Target: a transverse speed of sound of 1.482 km/s, within 0.100 km/s. Candidates: 11 crystals of two elements. Method: r2SCAN in the unnamed plane-wave code, one candidate per run.

The table lists the known mean atomic mass of each candidate.

| candidate | mean atomic mass (u) |
|---|---|
| CoSi2 (fluorite) | 38.37 |
| PtBi (NiAs type) | 202.03 |
| PtSb (NiAs type) | 158.42 |
| TaN (rock salt) | 97.48 |
| WMo (CsCl type) | 139.90 |
| CdO (wurtzite) | 64.20 |
| NbMo (CsCl type) | 94.43 |
| AlP (NiAs type) | 28.98 |
| PbS (rock salt) | 119.63 |
| LaS (rock salt) | 85.48 |
| InSb (zinc blende) | 118.29 |

Within crystals of two elements, earlier results indicate that the transverse speed of sound is mostly lower where the mean atomic mass is higher. This guides which candidate comes next. Candidate one is InSb, at 2.009 km/s. Above the target. Next is PtSb, whose mean atomic mass is higher at 158.42 u, giving 1.636 km/s. A higher mean atomic mass should lower the result, so PtBi (202.03 u) follows and gives 1.512 km/s. This crystal is the one sought, and the search ends.